Selecting from films that contain arsenic by electron affinity

Among 13 films that contain arsenic, the search looks for an electron affinity of 3.81 eV, within 0.03 eV. Each candidate is calculated in turn with LDA in CP2K. The geometries come from an earlier relaxation with PBEsol. For each candidate, the band gap from earlier calculations is as follows.

| candidate | crystal structure | film | band gap (eV) |
|---|---|---|---|
| AlGa2As3(11-20) | P3m1 | 10.1 Å | 0.72 |
| Ga4InAs5(11-20) | R3m | 8.1 Å | 0.96 |
| Al2GaAs3(100) | I-4m2 | 4.0 Å | 1.75 |
| AlGa2SbAs2(11-20) | P3m1 | 8.3 Å | 0.82 |
| Al2GaBSb2As2(010) | Cm | 10.0 Å | 0.68 |
| MgCd2AsP(11-20) | P3m1 | 4.2 Å | 0.92 |
| In3AsP2(11-20) | P3m1 | 10.5 Å | 0.86 |
| Na3AsS4(001) | I-43m | 10.5 Å | 1.62 |
| GaAlAs2(010) | Cm | 10.0 Å | 1.32 |
| Al3In2As5(11-20) | R3m | 4.1 Å | 1.73 |
| Al6As5P(010) | Cm | 18.0 Å | 0.95 |
| In2AsN(11-20) | R3m | 5.8 Å | 0.21 |
| Al4InAs2P3(100) | Imm2 | 8.0 Å | 1.10 |

Earlier results for films that contain arsenic show that those with a larger band gap mostly have a smaller electron affinity. This guides the choice here.

1. Calculated first, In2AsN(11-20) has an electron affinity of 4.77 eV.
2. The result exceeds the target, so the search moves to a larger band gap: Al2GaAs3(100) (1.75 eV) yields 3.82 eV.

That matches the target of 3.81 eV, so this is the crystal sought. The search ends after two runs.